The aim here is to find the biaxial strain in its plane at which WMoO6 (single layer) has a film height of 6.476 Å, within 0.010 Å. The film height was calculated with PBE in Quantum ESPRESSO. Only the settings -1.5, -0.75, 0, +0.75 and +1.5 % are accessible in these calculations.

A first run at -0.75 % gives 6.547 Å. Because the value is too high and one run gives no direction, we made a second run at 0 %. This yields 6.482 Å. That result lies within the tolerance, so the search stops after two runs.